There are 15 single layers that contain bromine. We need one with a minimum direct gap of 1.47 eV within 0.10 eV. Each candidate is run separately with PBE+D3(BJ) in VASP 6.6.1. The candidates and their mean nearest-neighbour distance, as found in earlier calculations, are as follows.

```
candidate     mean nearest-neighbour distance (Å)
Mg4I5Br3                                     2.78
MgZnBr4                                      2.64
ScVAs2Br2                                    2.50
CuTeBr                                       2.51
ScAgBr4                                      2.68
LiBiBr4                                      2.79
WPBr                                         2.51
BaIBr                                        3.30
ZrAsBr                                       2.69
Re3Te2Se2Br                                  2.57
GaAgBr4                                      2.60
CdIBr                                        2.88
AuBr                                         2.50
ZrHf2TiBr4N4                                 2.27
CdBr2                                        2.80
```

Earlier results on single layers that contain bromine are used here. In that group, the minimum direct gap is mostly larger where the mean nearest-neighbour distance is larger. Start: CuTeBr, with a minimum direct gap of 0.86 eV. Below target. Next candidate: MgZnBr4, whose mean nearest-neighbour distance is larger at 2.64 Å. Result: 3.61 eV. A straight line through the last two results puts the target at a mean nearest-neighbour distance of about 2.54 Å. Of those left, Re3Te2Se2Br comes nearest (2.57 Å). It gives 0.90 eV. A linear estimate puts the target at about 2.58 Å in mean nearest-neighbour distance. The nearest candidate left is GaAgBr4, with 2.60 Å. Result: 1.43 eV. This is the crystal that was looked for. The search ends after four runs.